### Setting the share of Si replaced by As to match a wanted lattice parameter c for ZrPtSi2 (Pmn2_1)

At what share of Si replaced by As does ZrPtSi2 (Pmn2_1) reach a lattice parameter c of 5.2728 Å, to within 0.0090 Å? To find out, we run LDA calculations in VASP at several settings. Only the following settings are available for runs: 0, 6.25, 12.5 and 25 %.

We start at 25 % and get 6.2530 Å. With the first run at the end of the range already too high, every remaining candidate lies on one side. The workflow picks 12.5 % and obtains 5.3438 Å. We are getting closer but are not there yet, so we continue to 6.25 % and obtain 5.2942 Å. The last step went the right way but not far enough, so we go further, to 0 %. It gives 5.2722 Å. This is within the tolerance of the target, so the search stops here.

The runs described above are collected below in the order they were made.

```
share replaced (%),c (Å)
25,6.2530
12.5,5.3438
6.25,5.2942
0,5.2722
```